How the biaxial strain in the (0001) plane controls the in-plane stress of Ni3S2 (R32)

We want to know the biaxial strain in the (0001) plane for which the in-plane stress of Ni3S2 (R32) comes to -9.1 GPa within 0.8 GPa. Calculations with PBE, carried out in the unnamed code, will tell us. Keep in mind that runs are available only at -3, -1.5, +1.5 and +3 %, so the answer has to be one of these values.

A first run at +1.5 % gives a value of 3.8 GPa. Since the value is too high and more stretching needs more tensile stress, there is no need to test settings on the other side. The next run, at -1.5 %, produces -4.4 GPa. If we draw a straight line through the two most recent results, it meets the target near -3.2 %. We therefore run at -3 %, the closest setting we can use, and get -9.2 GPa. This meets the target of -9.1 GPa within the tolerance, and the search is complete.

For reference, all of these runs are collected in the following table in the order they were made.

| strain (%) | in-plane stress (GPa) |
|---|---|
| 1.5 | 3.8 |
| -1.5 | -4.4 |
| -3 | -9.2 |